Using PBE in VASP, I look for the share of Ge replaced by Sn at which the mean nearest-neighbour distance of SiGe (Pmma) equals 2.51 Å, within 0.01 Å. I can only run the calculations at 0, 25, 50, 75 and 100 %, so the answer must be picked from these settings.

I start at 50 % and get 2.47 Å. The result falls short of the target, and a single run gives no direction. I therefore try 75 %, which yields 2.51 Å. That is within the tolerance, which ends the search.